**Search among crystals of three elements by width of the top valence band**

A width of the top valence band of 1.14 eV, within 0.05 eV, is the target for a search among 8 crystals of three elements. Each candidate is calculated in turn with LDA in the unnamed plane-wave code.

The shortest interatomic distance of each candidate is known from earlier calculations and is listed below.

| candidate | shortest distance (Å) |
|---|---|
| CsPbCl3 (cubic perovskite) | 2.76 |
| KTaO3 (cubic perovskite) | 1.98 |
| BaTiO3 (cubic perovskite) | 1.97 |
| ZnSiP2 (chalcopyrite) | 2.24 |
| GaCuSe2 (chalcopyrite) | 2.35 |
| ZnGeP2 (chalcopyrite) | 2.32 |
| CsPbBr3 (cubic perovskite) | 2.88 |
| SrTiO3 (cubic perovskite) | 1.93 |

A trend is known from earlier results for crystals of three elements: a larger shortest interatomic distance mostly goes with a larger width of the top valence band. It is applied here to guide the choice.

1. The first candidate is ZnSiP2, with a calculated width of the top valence band of 1.35 eV.
2. With the result too high, KTaO3 is calculated next, as its shortest interatomic distance of 1.98 Å is smaller. The value obtained is 1.11 eV.

This crystal is therefore the one sought, and the search ends after two runs.